The task is to find, among 12 crystals with the spinel structure, a crystal whose bulk modulus is 214.60 GPa within 3.00 GPa. I run r2SCAN in the unnamed code for one candidate after another. The table below lists the mean nearest-neighbour distance of each candidate, taken from earlier calculations.

```
candidate,mean nearest-neighbour distance (Å)
Sc2ZnO4,2.0463
Zn2SnO4,2.0105
MgRh2O4,2.0149
ZnGa2O4,1.9760
Mg2SnO4,2.0003
MgCo2O4,1.9183
In2CdO4,2.1883
MgIn2O4,2.0744
ZnAl2O4,1.9172
Cd2SnO4,2.0712
ZnIn2O4,2.0690
Ga2CdO4,2.0276
```

To pick candidates, I rely on what earlier results show for crystals with the spinel structure: those with a larger mean nearest-neighbour distance mostly have a lower bulk modulus.

I start with Mg2SnO4. The calculation gives 157.97 GPa. The result is below the target. I therefore choose MgCo2O4, with a smaller mean nearest-neighbour distance of 1.9183 Å, and get 215.51 GPa. It matches the target of 214.60 GPa within the tolerance, so this is the crystal I was looking for.